For Si (diamond), a uniaxial stress of −1.918 GPa is wanted, within 0.200 GPa. The strain along [001] under uniaxial stress that gives it is found from PBE calculations in Quantum ESPRESSO. No settings other than -1.6, -0.8, +0.8 and +1.6 % can be used for the runs.

The first run is made at −0.8 %. It gives −0.971 GPa.

The present value is too high. The side to search is set by a known relation: more stretching needs more tensile stress. Accordingly −1.6 % is used. It yields −1.921 GPa.

The target of −1.918 GPa is therefore reached within the tolerance. The search stops here.